The search covers 10 crystals of four elements. The goal is a formation energy of -2.9012 eV/atom, within 0.1000 eV/atom. One by one, candidates get a PBEsol calculation in VASP 6.6.1.

The table below gives the mean atomic mass of each candidate, which is known in advance.

| candidate | structure | mean atomic mass (u) |
|---|---|---|
| ZrHf3CN3 | Pm | 85.09 |
| TiNi4GeO8 | F-43m | 34.52 |
| Ta2Nb2P3N | C2 | 81.83 |
| Cs2Rb2NCl | Pm | 81.04 |
| ZrHfSeO3 | Pmm2 | 66.11 |
| Zr2HfSiO8 | P-4m2 | 43.08 |
| GeSnTeSe | Amm2 | 99.48 |
| ScNbPb2O6 | Pmm2 | 64.83 |
| Ca3Ti2SnO9 | Cmmm | 31.91 |
| Ba2InPO6 | P4/mmm | 51.64 |

Earlier results for crystals of four elements show a pattern. Those with a higher mean atomic mass mostly have a higher formation energy. This guides the choice of the next candidate.

For ZrHf3CN3, the first candidate, the formation energy is -1.6670 eV/atom. The result is above the target. We turn to a crystal with a lower mean atomic mass: ScNbPb2O6, at 64.83 u. Its result is -2.3824 eV/atom. A straight line through the last two results puts the target at a mean atomic mass of about 50.14 u. Of the crystals left, Ba2InPO6 comes closest, at 51.64 u. It gives -2.1837 eV/atom. This goes the wrong way. Ba2InPO6 did not follow the trend, which shows that the mean atomic mass alone does not decide. We continue. To bring the value down, we need a lower mean atomic mass. TiNi4GeO8 has 34.52 u and gives -1.4444 eV/atom. The rule of thumb fails for TiNi4GeO8. Its result lies further off. Clearly the mean atomic mass is not the only factor, so the search goes on. To bring the value down, we need a lower mean atomic mass. Ca3Ti2SnO9 has 31.91 u and gives -2.8710 eV/atom. This is the crystal the search was looking for.